We searched 14 crystals that contain niobium for a density of states near the Fermi level of 0.846 states/eV per atom (tolerance 0.050 states/eV per atom), calculating one candidate after another with PW91 in FLEUR. All structures were relaxed with PBEsol before these calculations. The mean atomic mass is already known for each candidate:

| candidate | structure | mean atomic mass (u) |
|---|---|---|
| Sr2TiNbO6 | I4/m | 41.2 |
| NbGaCo2 | P4/mmm | 70.1 |
| TiNbAl2Co4 | Pmm2 | 53.8 |
| NbN | NiAs type | 53.5 |
| NbFe | Cmmm | 74.4 |
| ZrTi2NbSi4 | Pm | 49.0 |
| TiNbGe2 | Cmmm | 71.5 |
| Nb3In | Pm-3n | 98.4 |
| NbW | Cmm2 | 138.4 |
| TiNbSi2 | Pmm2 | 49.2 |
| TiTaNbSi3 | I4mm | 67.7 |
| Hf2NbN3 | P-3m1 | 82.0 |
| NbO2 | rutile | 41.6 |
| Nb3Tl | Pm-3n | 120.8 |

Among earlier results for crystals that contain niobium, those with a higher mean atomic mass mostly have a higher density of states near the Fermi level, which guides the choice here. The search starts with Sr2TiNbO6, giving 0.213 states/eV per atom. Since the value falls short, we chose Nb3In, with a higher mean atomic mass of 98.4 u, and obtained 1.544 states/eV per atom. Linearly, the target should lie at a mean atomic mass of about 68.4 u. The nearest remaining crystal is TiTaNbSi3 (67.7 u), which gives 0.633 states/eV per atom. From the last two runs, a linear estimate points to a mean atomic mass of about 74.9 u. NbFe, with 74.4 u, is closest among the rest and yields 0.814 states/eV per atom. This meets the target of 0.846 states/eV per atom, so it is the crystal in question.